The aim is to find the pressure at which the band gap of BaSr2Hf4PbO12 (I4/mmm) reaches 3.560 eV, to within 0.010 eV. Calculations with PBE in Quantum ESPRESSO are used for this. The available settings are limited to 0, 5, 10 and 15 GPa.

The first run, at 0 GPa, gives 3.454 eV. The search began at one end of the range, where the value came out too low. Moving to the only side left, 10 GPa gives 3.644 eV.

The straight line through the two most recent runs meets the target at about 5.6 GPa. At 5 GPa, the nearest setting, the result is 3.555 eV. The result is close enough to the target, and no further runs are needed.